The pressure at which the lattice parameter b of LiBSe2 (Cm) reaches 3.25 Å, within 0.01 Å, was determined from PBEsol calculations performed with VASP. Runs can be performed only at the settings 0, 5, 10 and 15 GPa, and no intermediate values are accessible.

A value of 3.33 Å resulted from the initial run at 0 GPa.

The value obtained so far was too high. Since pressure usually shortens the lattice parameters, the search moved to 10 GPa, which gave 3.20 Å.

A linear estimate from the previous two runs suggests 6.2 GPa. Accordingly, 5 GPa was chosen as the nearest available setting, yielding 3.25 Å.

Agreement within the tolerance was thereby reached after three runs, and the search was ended.